# Tuning the lattice parameter c of In2AsP (Cm) by share of In replaced by Al

At which share of In replaced by Al does In2AsP (Cm) have a lattice parameter c of 7.2717 Å, within 0.0300 Å? This is determined with r2SCAN calculations in VASP. The answer must come from runs at 0, 16.7, 66.7, 83.3 and 100 %, since these are the only settings that can be computed.

Starting at 66.7 % gives 6.9936 Å. The value is below target. To find the direction, the next run is at 83.3 %: 6.9115 Å. A straight-line estimate gives about 10 %. The nearest setting, 16.7 %, yields 7.2690 Å. This is close enough to 7.2717 Å. The search is complete.

Below, the runs appear in the order in which they were made, with their results.

| share replaced (%) | c (Å) |
|---|---|
| 66.7 | 6.9936 |
| 83.3 | 6.9115 |
| 16.7 | 7.2690 |